Goal: among 11 crystals of space group Amm2, find one whose lattice parameter c is 11.879 Å within 0.040 Å. Calculations use Stillinger-Weber in LAMMPS, one crystal at a time.

For all candidates, the mean atomic mass is known in advance:

| candidate | mean atomic mass (u) |
|---|---|
| Zn4TeS3 | 60.7 |
| CdHg3SeS3 | 111.2 |
| ZnCd3Te3Se | 108.0 |
| Hg8Te6SeS | 155.1 |
| Cd4SeS3 | 78.1 |
| Zn3CdTe2S2 | 78.5 |
| Cd4TeSeS2 | 90.0 |
| ZnHg3Te4 | 147.2 |
| ZnCd3SeS3 | 72.2 |
| Zn3HgTe4 | 113.4 |
| ZnHg3TeSe2S | 123.1 |

For crystals of space group Amm2, those with a higher mean atomic mass mostly have a larger lattice parameter c. We use this to choose the next candidate.

We start with ZnCd3SeS3, which gives 11.580 Å. Since the result is too low, the next candidate has a higher mean atomic mass: Cd4TeSeS2, at 90.0 u, giving 12.122 Å. The linear estimate is a mean atomic mass of about 82.0 u. The closest remaining candidate is Zn3CdTe2S2, at 78.5 u, which gives 11.892 Å. This crystal fits, and the search is done after three runs.